For NaLi3H8N4 (C2), the question is at which pressure the lattice parameter c reaches 4.886 Å, within 0.010 Å. Calculations with PBEsol in the unnamed code answer it one run at a time. The calculations can only be carried out at a fixed set of settings, namely 0, 1.5, 3 and 4.5 GPa.

At 1.5 GPa, the starting point, the result is 4.761 Å.

With the current result too low, physics offers a clear hint: pressure usually shortens the lattice parameters. Following that hint, the search moves to 0 GPa, which gives 4.888 Å.

This is close enough to the target of 4.886 Å, so the search stops after two runs.